**Which of the crystals of space group Fm-3m that contain fluorine has the required minimum direct gap**

Among 13 crystals of space group Fm-3m that contain fluorine, which has a minimum direct gap of 3.82 eV, within 0.20 eV? We calculate the minimum direct gap for one candidate after another with r2SCAN in VASP. These calculations start from structures relaxed with PBEsol.

The candidates and their known mean atomic masses:

| candidate | mean atomic mass (u) |
|---|---|
| Rb2KBiF6 | 53.3 |
| Rb2KScF6 | 36.9 |
| K2NaAlF6 | 24.2 |
| Rb2KInF6 | 43.9 |
| Cs2CuBiF6 | 65.2 |
| KSbF6 | 34.4 |
| Rb2KGaF6 | 39.4 |
| K3GaF6 | 30.1 |
| Rb2ScInF6 | 44.5 |
| Cs2NaBiF6 | 61.2 |
| Cs2AgBiF6 | 69.7 |
| Rb2NiF6 | 38.2 |
| NaSbF6 | 32.3 |

The choice is guided by a trend seen in earlier results for crystals of space group Fm-3m that contain fluorine: a higher mean atomic mass mostly comes with a smaller minimum direct gap. The first candidate is NaSbF6. Its minimum direct gap comes out as 5.83 eV. The value exceeds the target, so the choice moves to a higher mean atomic mass. Rb2ScInF6 (44.5 u) gives 3.97 eV. The condition is satisfied, and the search is complete after two runs.